At what share of Te replaced by Se is the volume per atom of AgTe3 (Im-3m) equal to 24.06 Å³, within 0.40 Å³? We settle this with PBE calculations in VASP 6.6.1. Calculations can be done at 0, 33.3, 66.7 and 100 % and at no other settings.

Our first calculation is at 33.3 %, and it gives 26.39 Å³. That is too high, and one run cannot tell us which way to go, so we try 0 % next. It gives 28.96 Å³. A linear estimate from the last two points puts the target near 63 %, so we run at 66.7 %, the closest setting, and get 23.97 Å³. This lands close enough to 24.06 Å³, and we stop.